The target is a lattice parameter c of 6.0187 Å for Ge3Sn2Te3Se2 (Cm), to within 0.0070 Å. Runs with PBEsol in VASP at different values of the share of Te replaced by S are used to locate it. The calculations are restricted to the following settings: 0, 33.3, 66.7 and 100 %.

A first calculation at 66.7 % gives a value of 5.9659 Å.

This is too low, and a single run does not show which way to go. A second run at 0 % gives 6.0190 Å.

This lies within the tolerance, which completes the search.